At which biaxial strain in the (010) plane does the minimum optical phonon frequency of CaSO4 (Cmcm) come to 45.7 cm⁻¹, within 1.0 cm⁻¹? Calculations with PBEsol in VASP are used to answer this. Only the following settings can be computed: -4.5, -3, -1.5 and 0 %.

Starting at 0 %, the result is 57.6 cm⁻¹. The first run used the setting at one end of the range. Its value was too high. Only settings on one side are left, so -3 % is next. It gives 46.2 cm⁻¹. This is within the tolerance, and the search ends here.